We search 13 crystals that contain boron for a density of 5.3 g/cm³, allowing 0.2 g/cm³. The candidates are calculated one after another with PBEsol, using VASP. For all candidates, the mean atomic mass is known in advance:

| candidate | structure | mean atomic mass (u) |
|---|---|---|
| NbBC2 | P6_3mc | 31.9 |
| YScBN3 | I4mm | 31.1 |
| YSc3B4O12 | R32 | 23.0 |
| Mg3PbB | Pm-3m | 58.2 |
| NiPd7B4 | Cm | 70.6 |
| In2B3As4N | R3m | 57.6 |
| ScB2N3 | P3m1 | 18.1 |
| NbSn2B | R3m | 85.3 |
| AlB3P4 | Cm | 22.9 |
| HfTaB2 | P4/mmm | 95.3 |
| B2SbAs | P3m1 | 54.6 |
| Fe6Ge2B | P-62m | 54.6 |
| HfBN2Cl | I-4m2 | 50.6 |

For crystals that contain boron, earlier results show that mean atomic mass and density mostly rise together: a higher mean atomic mass usually means a higher density. The choice follows from this.

The first candidate is In2B3As4N, with a density of 6.0 g/cm³. The value exceeds the target, which points to a crystal with a lower mean atomic mass. B2SbAs has 54.6 u, and its calculation gives 5.8 g/cm³. To bring the value down, we pick a crystal whose mean atomic mass is lower: NbBC2, at 31.9 u. The result is 5.3 g/cm³. The search is therefore complete after three runs, and this crystal is the answer.